# Finding the number of layers that gives WTeSe (P-3m1) a target band gap

Goal of this workflow: a band gap of 0.764 eV (within 0.040 eV) for WTeSe (P-3m1), reached by adjusting the number of layers. Each run is a PBE+rVV10L calculation in VASP 6.6.1. The structures used here were relaxed beforehand with PBE+D3(BJ). Only the following settings are available for runs: 1, 2, 3 and 4 layers.

The first run, at 4 layers, gives 0.599 eV. With the first run at the end of the range already too low, every remaining candidate lies on one side. The workflow picks 2 layers and obtains 0.758 eV. This meets the target within the tolerance. The search took two runs in total.